We look among 12 crystals of space group P4/mmm for a density of 6.369 g/cm³ within 0.300 g/cm³, calculating one candidate after another with PBEsol in GPAW. The table gives the known mean atomic mass for every candidate.

```
candidate   mean atomic mass (u)
ZnCd2Br4F2                 71.98
Sr2ZrHfO6                  54.09
Fe5Co3Pt2                  84.62
ZrHfCd2O6                  59.05
Ti2CoPt                    87.44
La2TiZnO6                  48.71
Rh2Pb2O5                   77.80
CaCuO2                     33.91
Rb5PF2                     62.04
Al4CuRh                    45.73
Ba2NbFeO6                  51.94
Ni3Pt                      92.79
```

For crystals of space group P4/mmm, earlier results link a higher mean atomic mass mostly to a higher density. The next candidate is picked accordingly.

1. Start with Fe5Co3Pt2: 11.631 g/cm³.
2. Too high, hence Sr2ZrHfO6, with mean atomic mass 54.09 u, which is lower. It gives 6.425 g/cm³.

This crystal is therefore the answer, found after two runs.